### Setting the mean nearest-neighbour distance of CeIn5Rh (P4/mmm) through the biaxial strain in the (001) plane

Search over biaxial strain in the (001) plane for CeIn5Rh (P4/mmm), target mean nearest-neighbour distance 2.932 Å within 0.003 Å, using PBE in VASP. Runs are possible only at -3.6, -2.4, -1.2 and 0 %.

At -2.4 % the result is 2.898 Å. The value is too low. Since stretching a crystal usually moves its atoms apart, the next setting is -1.2 %, which gives 2.919 Å. A straight line through the last two runs reaches the target near -0.5 %. The nearest available setting is 0 %, which gives 2.932 Å. That meets the target of 2.932 Å within tolerance after three runs. Search complete.